**Identification of a crystal of prescribed effective electron mass among crystals that contain zinc**

Among 14 crystals that contain zinc, the one with an effective electron mass of 0.42 mₑ, within 0.01 mₑ, was sought. The effective electron mass was calculated for one candidate at a time with PBEsol in VASP.

Earlier calculations have provided the minimum direct gap for each candidate. These values are given below.

| candidate | structure | minimum direct gap (eV) |
|---|---|---|
| Zn6CdO7 | Imm2 | 0.34 |
| Zn2GeSnN4 | Pc | 0.78 |
| Rb3ZnCl5 | I4/mcm | 4.29 |
| CsZnBr3 | P6_3/mmc | 3.24 |
| Mg3ZnSi2Ge2O12 | P1 | 3.16 |
| ZnCd3S4 | Pm | 1.12 |
| MgZn3Se4 | P3m1 | 1.39 |
| Sc2ZnSnN4 | Pm | 0.92 |
| MgZnAl4Te8 | F-43m | 0.82 |
| KZnAs | P6_3/mmc | 0.38 |
| CaZn2CdO4 | Amm2 | 0.80 |
| Zn2Cd2Te2SeS | P3m1 | 0.60 |
| Hf2Zn2GeO8 | C2/m | 2.67 |
| Mg5ZnS6 | C2/m | 2.15 |

In the search, use was made of the tendency, seen in earlier results for crystals that contain zinc, of a larger minimum direct gap to go mostly with a larger effective electron mass.

The calculation for CaZn2CdO4, taken first, gave 0.20 mₑ. A crystal with a larger minimum direct gap was needed after this low value, and Hf2Zn2GeO8, at 2.67 eV, was calculated, giving 0.38 mₑ. The two most recent results, joined by a straight line, point to a minimum direct gap of roughly 3.09 eV. Mg3ZnSi2Ge2O12, with 3.16 eV, is the nearest remaining candidate, and its calculation gave 0.39 mₑ. Too low a result led to the choice of a crystal with a larger minimum direct gap, namely CsZnBr3 (3.24 eV), which yielded 0.30 mₑ. The result for CsZnBr3 moved away from the target, contrary to the rule of thumb, so the minimum direct gap does not alone determine the outcome. The search was continued. As the value fell short of the target, Rb3ZnCl5, whose minimum direct gap is larger at 4.29 eV, was calculated next and gave 0.42 mₑ. This crystal was therefore identified as the one sought, after five runs.